### Locating a target band gap among crystals of space group R-3m that contain chlorine

The question is which of 13 crystals of space group R-3m that contain chlorine has a band gap of 3.7 eV, within 0.2 eV. The band gap is calculated with LDA in VASP, one candidate at a time.

Earlier calculations give the formation energy of each candidate, as listed in the table below.

| candidate | formation energy (eV/atom) |
|---|---|
| Li2ICl | −1.7144 |
| KTlTeCl6 | −1.1891 |
| Rb2ICl | −1.9277 |
| Ba2PCl | −1.7872 |
| NaICl2 | −1.0905 |
| Li5Br2Cl3 | −1.9364 |
| Tl2ICl | −0.9027 |
| Au2ICl | −0.0028 |
| Cs2ICl | −1.9701 |
| K2BrCl | −2.0546 |
| LiICl2 | −0.9764 |
| Cu2ICl | −0.2488 |
| Ag2ICl | −0.4260 |

Since earlier results for crystals of space group R-3m that contain chlorine mostly pair a higher formation energy with a smaller band gap, the search is steered accordingly.

Starting with Ba2PCl, the result is 0.8 eV. The result is too low, which points to a lower formation energy. The next candidate is therefore K2BrCl, with a formation energy of −2.0546 eV/atom, and it gives 4.5 eV. A linear estimate from the last two results places the target near a formation energy of −1.9968 eV/atom. The closest remaining candidate is Cs2ICl (−1.9701 eV/atom), which gives 3.8 eV. At 3.8 eV, Cs2ICl meets the target, after three runs in all.